### Biaxial strain in the (001) plane required for a target in-plane stress in YAl3In2N6 (Cm)

For YAl3In2N6 (Cm), the biaxial strain in the (001) plane that gives an in-plane stress of 2.7 GPa within 0.3 GPa is determined with PBEsol, using VASP 6.6.1. Calculations can be carried out at -1, -0.5, +0.5 and +1 % and at no other settings.

At −1 %, a value of −2.7 GPa is obtained in the first run. The value obtained so far is too low. Since more stretching needs more tensile stress, +0.5 % was run next, and 1.3 GPa was obtained. A linear estimate from the last two runs places the target at about +1.02 %. The run is made at +1 %, the nearest available setting, and gives 2.5 GPa. With this, 2.7 GPa is reached within the tolerance, and no further setting is tried.